Matching a wanted minimum direct gap with one of the crystals that contain gallium

To find which of 10 crystals that contain gallium has a minimum direct gap of 1.31 eV, within 0.10 eV, we run LDA calculations in FLEUR on one candidate at a time. The crystal structures were relaxed beforehand with another method, PBEsol.

For guidance we use the mean atomic mass, which is known for all candidates:

| candidate | structure | mean atomic mass (u) |
|---|---|---|
| YAl2GaN4 | P-42m | 34 |
| Sc2GaN3 | I4/mmm | 34 |
| ScAl2GaN4 | P-42m | 28 |
| Al5GaN6 | P3m1 | 24 |
| ScAlGaN3 | P3m1 | 31 |
| Sc4GaN5 | C2/m | 32 |
| MgGaInO4 | R3m | 39 |
| Zn3GaInO6 | R3m | 43 |
| GaAlSb2 | R3m | 85 |
| Ga2AsP | Pmn2_1 | 61 |

For crystals that contain gallium, earlier results suggest that the minimum direct gap is mostly smaller when the mean atomic mass is higher. We let this guide the search.

1. Candidate one is MgGaInO4, and its minimum direct gap is 2.18 eV.
2. That is too high, so the next crystal should have a higher mean atomic mass: Ga2AsP, with 61 u. It gives 0.76 eV.
3. That is too low, so the next crystal should have a lower mean atomic mass: Zn3GaInO6, with 43 u. It gives 1.01 eV.

After three runs, we stop. The results and the search rule point to a mean atomic mass between 39 u and 43 u for the wanted crystal. No candidate left untried has a value there. The nearest we found was 1.01 eV, for Zn3GaInO6.